The question is at which pressure the lattice parameter c of Ga2SbAs (R3m) reaches 20.61 Å, within 0.03 Å. Calculations with PBE in GPAW answer it. Each run must use one of the settings 0, 1.5, 3, 4.5 and 6 GPa.

Starting at 0 GPa gives a value of 20.78 Å. The result up to now is too high. The relevant fact is that pressure usually shortens the lattice parameters. This points toward 3 GPa. At 3 GPa the value is 20.44 Å.

A straight line through the last two runs reaches the target at about 1.5 GPa. The nearest available setting is 1.5 GPa. It gives 20.60 Å. The tolerance is met. The search is complete after three runs.